## Adjusting the share of Ba replaced by Sr to set the density of Ba2NaLiH6 (Fm-3m)

For Ba2NaLiH6 (Fm-3m), we searched for the share of Ba replaced by Sr yielding a density of 3.7 g/cm³ within 0.1 g/cm³, with each run calculated at the SevenNet-l3i5 level in SevenNet 0.13.0. Runs can be carried out only at 0, 25, 50, 75 and 100 %, with no intermediate settings.

A first calculation at 100 % gives a value of 2.8 g/cm³. With the first run placed at one end of the range of settings and its result too low, all remaining candidates lie on a single side. Among them, 50 % comes next, and it gives 3.3 g/cm³. The linear estimate based on the last two runs is about 10 %, and the closest setting that can be used, 0 %, gives 3.7 g/cm³. Since this is within the tolerance, the search is complete after three runs.